Nb2CN (Amm2): adjusting the share of C replaced by Si to reach a set mean nearest-neighbour distance

Problem: at which share of C replaced by Si does the mean nearest-neighbour distance of Nb2CN (Amm2) reach 2.263 Å, within 0.003 Å? We answer this with r2SCAN calculations in VASP 6.6.1. Calculations are available only at the following settings: 0, 33.3, 66.7 and 100 %.

Starting at 0 %, the calculation yields 2.231 Å. Since the opening run sat at an end of the available settings and fell short of the target, the search can move in one direction only. The next candidate is 33.3 %, which yields 2.262 Å. This is within the tolerance, so the search ends.